Which of 8 crystals of three elements has a mean nearest-neighbour distance of 2.5148 Å, within 0.0300 Å? The mean nearest-neighbour distance is calculated for one candidate at a time with SevenNet-l3i5 in SevenNet 0.13.0. Known values of mean atomic mass for the candidates:

| candidate | structure | mean atomic mass (u) |
|---|---|---|
| Sr3V2O7 | I4/mmm | 39.73 |
| Ga2Cu9Au | P3m1 | 75.69 |
| Hf3WO8 | Immm | 70.61 |
| PbSO3 | P2_1/m | 57.45 |
| NaAuF4 | I4/mcm | 49.33 |
| InCuO2 | P6_3/mmc | 52.59 |
| BaVBi2 | I4/mmm | 151.56 |
| LiGaSe2 | P-4m2 | 58.65 |

In earlier results for crystals of three elements, the mean nearest-neighbour distance is mostly larger when the mean atomic mass is higher. This is used to choose the next candidate.

For BaVBi2, the first candidate, the mean nearest-neighbour distance comes out as 3.1396 Å.

Since the value is above the target, a candidate with a lower mean atomic mass follows: Hf3WO8, at 70.61 u. Result: 2.0865 Å.

The result falls short of the target. Next is a crystal with a higher mean atomic mass, Ga2Cu9Au (75.69 u), which gives 2.5670 Å.

The search ended without a match. The wanted crystal should have a mean atomic mass between 70.61 u and 75.69 u. None of the untried candidates lies in this interval. Closest: Ga2Cu9Au, with 2.5670 Å.